# Finding the biaxial strain in the (001) plane that gives HfO2 (P4_2/nmc) a target volume per atom

This search asks at which biaxial strain in the (001) plane the volume per atom of HfO2 (P4_2/nmc) reaches 10.77 Å³, within 0.01 Å³. SCAN calculations in VASP answer it. Runs exist only at the following settings: -1.5, -1, -0.5 and 0 %.

The search begins at -1.5 %, which gives 10.61 Å³.

The current value is too low, and stretching a crystal usually gives it more volume. The search therefore continues with -1 %, where it finds 10.69 Å³.

A linear estimate from the last two runs puts the target near -0.50 %. We run at -0.5 %, the closest setting available, and obtain 10.77 Å³.

With this result inside the tolerance, the search is complete.